**Finding the share of Ta replaced by V that gives TaB2 (P6/mmm) a chosen entropy at 298 K**

This section asks what share of Ta replaced by V brings the entropy at 298 K of TaB2 (P6/mmm) to 10.46 J/(K·mol of atoms). A tolerance of 0.30 J/(K·mol of atoms) applies, and the calculations use PET-OMAD-S in UPET. The accessible settings are limited to 0, 33.3, 66.7 and 100 %.

The first setting tried is 66.7 %. It gives 12.70 J/(K·mol of atoms).

This value is too high. One run does not show which way to move, so a second run is made at 100 %. It gives 10.66 J/(K·mol of atoms).

The target of 10.46 J/(K·mol of atoms) is thus met within the tolerance. The search ends after two runs.